# GeO2 (rutile): electron affinity against thickness of a film with (100) faces

Which thickness of a film with (100) faces brings the electron affinity of GeO2 (rutile) to 6.114 eV, within 0.020 eV? PBEsol calculations in SIESTA 5.4.2 give the answer. The structures were relaxed beforehand with r2SCAN, a different method. Runs are possible only at 4.4, 6.6, 8.9 and 11.1 Å.

Starting at 6.6 Å gives 6.011 eV.

Too low. One run gives no direction, so the second is at 11.1 Å, giving 6.216 eV.

Since the results at 6.6 Å and 11.1 Å bracket the target, 8.9 Å is tried next and gives 6.124 eV.

The target, 6.114 eV, is reached within tolerance, so the search ends here after three runs.